Using PBEsol in SIESTA 5.4.2, I calculate the formation energy of 10 crystals that contain thallium one at a time until one gives -0.43 eV/atom within 0.09 eV/atom. Each candidate's mean atomic mass is known beforehand and appears below.

| candidate | structure | mean atomic mass (u) |
|---|---|---|
| MgTl | CsCl type | 114 |
| Hf4Tl3 | P6/mmm | 190 |
| Mg10InTl | C2 | 47 |
| Rb2ScTlCl6 | Fm-3m | 63 |
| Rb2TlSbCl6 | Fm-3m | 71 |
| Nb6InTl | Pm-3 | 110 |
| ZnTlGe | P6_3mc | 114 |
| NaTlGeF6 | F-43m | 46 |
| GaTl5Bi6 | I4/mmm | 195 |
| TlPb3 | Fm-3m | 206 |

My choice was guided by earlier results for crystals that contain thallium. In these, a higher mean atomic mass mostly comes with a higher formation energy. ZnTlGe comes first, and its formation energy is 0.29 eV/atom. Too high, so next comes Rb2TlSbCl6 with a lower mean atomic mass of 71 u, giving -1.49 eV/atom. A straight line through the last two results puts the target at a mean atomic mass of about 97 u. Of the remaining candidates, Nb6InTl comes nearest (110 u), and it gives 0.10 eV/atom. I am ending the search without a match. From the results so far and the rule that guided the search, the crystal I want should have a mean atomic mass between 71 u and 110 u, but none of the untried candidates falls in that range. The closest result was that of Nb6InTl, at 0.10 eV/atom.